**Which thickness of a film with (11-20) faces gives GaBAs2 (R3m) the right minimum direct gap**

We want to find the thickness of a film with (11-20) faces at which GaBAs2 (R3m) has a minimum direct gap of 2.094 eV, give or take 0.050 eV. To get there, we run HSE06@PBE in GPAW. Before any of this, the crystal structures were relaxed using PBE. The runs are limited to 3.7, 7.5, 11.2 and 14.9 Å, with nothing in between.

The first run, at 7.5 Å, gives 1.587 eV. We're under the target. To see which way things go, we try 14.9 Å, and that gives 1.118 eV. Wrong direction, so we go the other way, to 3.7 Å, and get 2.083 eV. That's on target: 3.7 Å gives 2.083 eV, and it took three runs in total.